## Screening point defects in crystals that contain zinc by maximum gap near the Fermi level

A maximum gap near the Fermi level of 2.31 eV, within 0.20 eV, is wanted from one of 13 point defects in crystals that contain zinc. Calculations with HSE06 in the unnamed code test the candidates one after another.

Each candidate's change in volume per atom, taken from earlier calculations:

```
candidate,crystal structure,defect,change in volume (%)
ZnSnAs2,I-42d,"Si-doped, cell of 32 atoms",-1.98
ZrZnN2,P3m1,"Si-doped, cell of 36 atoms",2.90
ZnAl2O4,spinel,"S-doped, cell of 28 atoms",4.67
KZn2BBr2O3,R32,"Cd-doped, cell of 63 atoms",1.06
ZnCu2SiSe4,Pmn2_1,25% Cd,1.46
ZnCd6Se3S4,R3m,"P-doped, cell of 42 atoms",0.04
ZnGaNO,Pca2_1,"P-doped, cell of 32 atoms",3.98
ZnAg2GeTe4,I-4,"Si-doped, cell of 32 atoms",-0.53
ZnGeO3,R3c,"Si-doped, cell of 40 atoms",-1.42
HgZnTe2,I-42d,"Bi-doped, cell of 32 atoms",0.37
ZnCu2GeSe4,I-42m,"P-doped, cell of 32 atoms",-0.93
Zn2GeSnAs4,I-4,"Si-doped, cell of 40 atoms",-1.65
Cu2ZnSnSe4,I-4,"S-doped, cell of 40 atoms",-0.74
```

Earlier results for point defects in crystals that contain zinc link the two properties: a larger change in volume per atom usually means a larger maximum gap near the Fermi level. We use this to choose.

We start with ZnCu2SiSe4 with 25% Cd, which gives 1.65 eV. The result falls short of the target, so a larger change in volume per atom is needed. Si-doped ZrZnN2 has 2.90 % and gives 0.97 eV. The rule of thumb failed for Si-doped ZrZnN2. Its result is further from the target, so change in volume per atom is not the whole story. The search continues. Since the value is too low, the next candidate has a larger change in volume per atom. That is S-doped ZnAl2O4, with 4.67 %. Its result is 4.52 eV. A straight line through the last two results puts the target at a change in volume per atom of about 3.57 %. The closest remaining candidate is P-doped ZnGaNO, at 3.98 %. It gives 2.34 eV. This is the crystal we looked for.